### Finding the thickness of a film with (001) faces that gives LaNbO4 (I4_1/a) a chosen mean nearest-neighbour distance

The question for LaNbO4 (I4_1/a) is at which thickness of a film with (001) faces its mean nearest-neighbour distance reaches 1.9629 Å, within 0.0008 Å. We answer it with PBE calculations in Quantum ESPRESSO 7.5. Runs exist for 5.9, 8.8, 11.7 and 14.7 Å and for no other settings, so the question has to be answered on this grid.

A first calculation at 5.9 Å yields 1.9515 Å.
Since the first run, made at the end of the range, gave a value that was too low, every setting that could raise it lies on the same side. We take 11.7 Å next and find 1.9653 Å.
The target thus lies between the results at 5.9 Å and 11.7 Å, so the next run is at 8.8 Å, between the two. It gives 1.9634 Å.
This agrees with the target within the tolerance, which concludes the search.

The following table summarises the runs made, keeping the order in which they were done.

| thickness (Å) | mean nearest-neighbour distance (Å) |
|---|---|
| 5.9 | 1.9515 |
| 11.7 | 1.9653 |
| 8.8 | 1.9634 |